AlGa2SbAs2 (P3m1): search over strain along [11-20] under uniaxial stress for a target minimum direct gap

Aim of this series: the strain along [11-20] under uniaxial stress giving AlGa2SbAs2 (P3m1) a minimum direct gap of 1.175 eV within 0.006 eV, found from runs with PBE0+D3(BJ)-ATM in the unnamed code. Before these runs, the structures had been relaxed using r2SCAN. Settings available for the runs: 0, +0.5, +1 and +1.5 %. Nothing in between could be run.

Run 1 was made at 0 % and gave 1.286 eV. The first run had used a setting at one end of the range, and its result was too high. Only settings on one side were left, so +1 % came next. It gave 1.209 eV. Fitting a straight line to the last two runs gave about +1.44 %. The closest setting on hand, +1.5 %, was run next and gave 1.171 eV. The result lay within the tolerance, so the search stopped there.